**Which of the crystals that contain silicon has the band gap we want?**

The question is which of 10 crystals that contain silicon has a band gap of 6.540 eV, to within 0.300 eV. To answer it, we calculate the band gap candidate by candidate, using HSE06 in VASP 6.6.1. The crystal structures themselves come from an earlier relaxation with PBEsol, a separate method. Before we start, the table shows the known mean atomic mass of every candidate.

```
candidate           mean atomic mass (u)
Li2ZrSiO5 (P4/nmm)                 23.69
Zn2SiGeN4 (Pc)                     35.94
SiGe2SnO8 (Cmmm)                   35.00
Os2Si3 (P-4c2)                     92.94
ZrSiC2 (Cm)                        35.83
ZrHfSiGeO8 (I-4m2)                 41.54
HfSiS (P4/nmm)                     79.55
Si2Ge2SnC (P3m1)                   55.36
MgSiO3 (R-3)                       20.08
ZrSi2GeO8 (Cmm2)                   29.00
```

To choose well, we use what earlier results show for crystals that contain silicon, namely that a higher mean atomic mass mostly comes with a smaller band gap.

First we calculate ZrSi2GeO8 and get a band gap of 4.338 eV. Since the result is too low, the next candidate should have a lower mean atomic mass. We take MgSiO3 (20.08 u) and get 8.025 eV. Following a straight line through the two latest results, we want a mean atomic mass near 23.67 u. Li2ZrSiO5, with 23.69 u, is the closest one left. It gives 6.577 eV. This crystal matches the target of 6.540 eV, so we are done after three runs.